**Adjustment of biaxial strain in the (100) plane toward a set minimum optical phonon frequency for MoB (Cmcm)**

At which biaxial strain in the (100) plane does the minimum optical phonon frequency of MoB (Cmcm) come to 184.0 cm⁻¹, within 1.0 cm⁻¹? This was answered with HSEsol calculations in the unnamed plane-wave code. Runs were possible only at 0, +1.2, +2.4 and +3.6 %.

A first calculation at 0 % returned 212.9 cm⁻¹. The search opened at an extreme setting. The value there exceeded the target, so the next run moved inward to +1.2 %, which yielded 207.9 cm⁻¹. Since the last step had not gone far enough, the search continued to +3.6 %, which gave 184.5 cm⁻¹. The result fell inside the tolerance, so no further runs were made. The search took three runs.